Calculations with PBE, carried out in CP2K 2026.2, are used to find the biaxial strain in the (010) plane that brings the volume per atom of Zr2ZnNiGe2 (Immm) to 16.27 Å³, within 0.02 Å³. Runs exist for -2.4, -1.6, -0.8 and 0 % only.

The search begins at 0 %, with a result of 16.75 Å³. So far the result is too high, and stretching a crystal usually gives it more volume. The search therefore moves to -1.6 %, which gives 16.43 Å³. Drawing a straight line through the two latest results puts the target near -2.40 %. At -2.4 %, the nearest setting, the result is 16.27 Å³. Here the result is close enough to 16.27 Å³ to fall within the tolerance, which ends the search.